## Adjustment of pressure to meet a lattice parameter a specification for SrHfTi2O6 (P4/mmm)

Target: a lattice parameter a of 3.841 Å for SrHfTi2O6 (P4/mmm), within 0.002 Å. The setting varied is pressure, and the lattice parameter a is calculated with PBEsol using Quantum ESPRESSO 7.5. Runs are available only at 0, 2, 4 and 6 GPa.

A first calculation at 0 GPa returns 3.855 Å. At this stage the value is too high. Given that pressure usually shortens the lattice parameters, 4 GPa is the setting to try. It returns 3.828 Å. The next setting comes from a straight line through the last two runs, which hits the target at roughly 2.1 GPa. Nearest available is 2 GPa, with 3.841 Å. That is within tolerance of the target, so the search stops here.

For reference, the runs are tabulated here in the sequence in which they were carried out.

```
pressure (GPa)	a (Å)
0	3.855
4	3.828
2	3.841
```